### The pressure that brings GaMo3 (Pm-3n) to a chosen lattice parameter a

The lattice parameter a of GaMo3 (Pm-3n) should come to 4.954 Å, within 0.002 Å. The question is which pressure achieves this, and PBE calculations in GPAW settle it. Runs were possible at a fixed set of values, namely 0, 1.5, 3 and 4.5 GPa.

At 3 GPa, the first calculation yields 4.943 Å.
A known effect guides the next step: pressure usually shortens the lattice parameters. The value so far is too low. So the search moves to 1.5 GPa. That run gives 4.954 Å.
With 4.954 Å at 1.5 GPa, the target of 4.954 Å is met. Two runs were needed in all.